Matching an electron affinity specification within films that contain aluminium

Using VASP 6.6.1 with HSE06, 13 films that contain aluminium are screened one at a time for an electron affinity of 1.2 eV, within 0.1 eV.

Known values of the band gap, from earlier calculations, are as follows.

```
candidate           crystal structure    film  band gap (eV)
SrAlGaSe4(100)                 P4/nbm   3.8 Å          3.375
Al3Ga3Sb2As3P(010)                 Cm  12.3 Å          1.420
Al2AsP(100)                    Pmn2_1   7.9 Å          2.535
Al2Ga3SbP4(11-20)                 R3m   7.9 Å          1.547
CaAl2O4(010)                   P2_1/m   5.7 Å          5.178
AlAgHg2S4(100)                  I-42m  14.4 Å          2.043
GaAlSb2(110)                    I-42d  13.0 Å          1.187
AlCdAsSe(11-20)                   R3m   6.2 Å          1.778
Li3AlGa2O6(010)                    Cm  13.8 Å          3.288
AlBPN(11-20)                     P3m1   7.9 Å          2.597
ZnAlNO(100)                    Pca2_1  13.7 Å          3.016
Al4Sb2AsP(010)                     Cm  10.4 Å          1.268
InAlN2(010)                    Pna2_1   6.6 Å          2.436
```

For films that contain aluminium, earlier results link a larger band gap to a smaller electron affinity in most cases. The choice of candidates follows that trend.

Run 1: AlAgHg2S4(100), with 4.9 eV.

Next, CaAl2O4(010), picked for its larger band gap of 5.178 eV because the last value was too high. It returns 1.2 eV.

Since this crystal fits, the search stops after two runs.